**Search over biaxial strain in the (0001) plane for a chosen volume per atom of BaHfN2 (R3m)**

The question is which biaxial strain in the (0001) plane brings the volume per atom of BaHfN2 (R3m) to 19.334 Å³, within 0.070 Å³. Each run uses PET-MAD-S 1.6+D3(BJ) in UPET. Runs can be made at -2.4, -1.2, 0, +1.2 and +2.4 % and at no other settings.

The search starts at -1.2 % and gets 19.008 Å³. The value so far is too low. Since stretching a crystal usually gives it more volume, the next run uses +1.2 %, which gives 19.704 Å³. On a straight line through the last two points, the target lies at about -0.1 %. A run at the nearest setting, 0 %, gives 19.356 Å³. That meets the target of 19.334 Å³ within tolerance. The search stops here, after three runs.

Run log, in the order the calculations were made:

```
strain (%),volume per atom (Å³)
-1.2,19.008
1.2,19.704
0,19.356
```